### Screening crystals that contain gallium by minimum direct gap

Using VASP with PW91, candidates from 9 crystals that contain gallium are calculated one by one until the minimum direct gap matches 4.587 eV within 0.200 eV. The crystal structures were relaxed beforehand with PBE, a different method from the one used for these values. Known in advance is the mean atomic mass of each candidate, as listed here:

\begin{tabular}{lr}
\hline
candidate & mean atomic mass (u) \\
\hline
Al3GaO6 (R3) & 24.67 \\
Ga2Se3 (Cc) & 75.27 \\
GaAgSe2 (I-42d) & 83.88 \\
Ga2Te3 (Cc) & 104.45 \\
Ga2S3 (Cc) & 47.13 \\
GaIn5P6 (P31m) & 69.14 \\
Sc3GaO6 (R3) & 30.06 \\
Ga2O3 (C2/m) & 37.49 \\
Al2GaInN4 (P-4m2) & 36.82 \\
\hline
\end{tabular}

Earlier results for crystals that contain gallium show that those with a higher mean atomic mass mostly have a smaller minimum direct gap, and this guides the choice.

We start with GaAgSe2. Its minimum direct gap comes out as 0.179 eV. That is too low, so the next candidate should have a lower mean atomic mass: Al3GaO6, with 24.67 u. It gives 4.683 eV. This crystal matches the target of 4.587 eV within the tolerance, so it is the one we were looking for.